### Choice of biaxial strain in the (0001) plane for a target strain normal to the plane in Ga2TeSe (P6_3mc)

Problem: at which biaxial strain in the (0001) plane does the strain normal to the plane of Ga2TeSe (P6_3mc) reach -0.465 %, within 0.090 %? Calculations with r2SCAN+D3(BJ) in GPAW 26.7.0 answer this. The calculations are restricted to the settings -1.6, -0.8, +0.8 and +1.6 %.

The first run, at +1.6 %, gives -0.909 %.

With the value too low, the next setting is chosen on the side indicated by physics: a crystal that is stretched in a plane usually gets thinner across it. This gives +0.8 %, with the result -0.449 %. The result lies within the tolerance, and the search stops here, after two runs.